Which of the crystals of three elements has the wanted extinction coefficient at 589 nm

The aim is to find, among 12 crystals of three elements, one with an extinction coefficient at 589 nm of 2.794 (tolerance 0.200). Each candidate is calculated in turn with PBEsol in VASP 6.6.1.

The table lists the band gap for each candidate, from previous calculations.

| candidate | structure | band gap (eV) |
|---|---|---|
| ZrV3N4 | Pm-3m | 0.0 |
| Ag4TeSe5 | I4/m | 0.0 |
| Fe2CoSi | F-43m | 0.0 |
| PbTiO3 | cubic perovskite | 1.6 |
| ScAgO2 | R-3m | 2.2 |
| MoPbO3 | cubic perovskite | 0.0 |
| Mg5CdO6 | P-6m2 | 1.7 |
| ZrW2O8 | C2/m | 2.9 |
| Al7InN8 | P-3m1 | 3.7 |
| NiIrGe2 | P2_1/c | 0.0 |
| CuBS2 | I-42d | 1.6 |
| Li3NbO4 | I-43m | 4.0 |

Among crystals of three elements, a larger band gap has mostly gone with a lower extinction coefficient at 589 nm in earlier results, so the search uses that.

The first run, for Li3NbO4, gives 0.000. Below target, so the next candidate has a smaller band gap: PbTiO3 at 1.6 eV. It gives 0.028. That is below target. Next is ZrV3N4, with a smaller band gap of 0.0 eV. Result: 2.726. This crystal meets the target within the tolerance. Total: three runs.